# Finding a crystal with a given effective hole mass among crystals of space group I4_1/a

For 9 crystals of space group I4_1/a, the aim was to find one with an effective hole mass of 1.0 mₑ, within 0.1 mₑ. The effective hole mass was obtained one candidate at a time, with r2SCAN in VASP 6.6.1.

The table below gives the band gap for each candidate, as obtained in earlier calculations.

```
candidate  band gap (eV)
ZnAu2O4              1.6
ZnMoO4               2.1
AgTcO4               1.7
BaMoSe4              0.8
CaMoO4               3.8
SrMoS4               1.0
ScNbO4               3.8
CaNi2O4              0.8
CaSO4                6.9
```

Earlier results for crystals of space group I4_1/a show that those with a larger band gap mostly have a larger effective hole mass, and this was used to guide the choice of candidates. First, CaMoO4 was calculated, with a result of 2.2 mₑ. Too high a result was obtained, and the next candidate, AgTcO4, was picked for its smaller band gap of 1.7 eV. Its result is 2.1 mₑ. The result exceeded the target, and BaMoSe4, whose band gap was 0.8 eV, was chosen for its smaller band gap. It gave 1.0 mₑ. The tolerance is met, so this is the crystal that was being looked for.